NiAs2 (Pnnm): biaxial strain in the (001) plane required for a target density

The aim is the biaxial strain in the (001) plane that brings the density of NiAs2 (Pnnm) to 7.08 g/cm³, within 0.01 g/cm³. Calculations with PBEsol in Quantum ESPRESSO answer this. Calculations are available only at 0, +0.75, +1.5 and +2.25 %.

A first run at +2.25 % gives 7.04 g/cm³. +0.75 % is chosen next because the value is too low and stretching a crystal usually lowers its density. It gives 7.14 g/cm³.

A straight line through the last two runs reaches the target at about +1.65 %. The nearest available setting, +1.5 %, gives 7.09 g/cm³. The result matches the target of 7.08 g/cm³ within tolerance, and no further runs are needed.

The runs described above are summarized in the following table, in order of execution.

```
strain (%)  density (g/cm³)
2.25                   7.04
0.75                   7.14
1.5                    7.09
```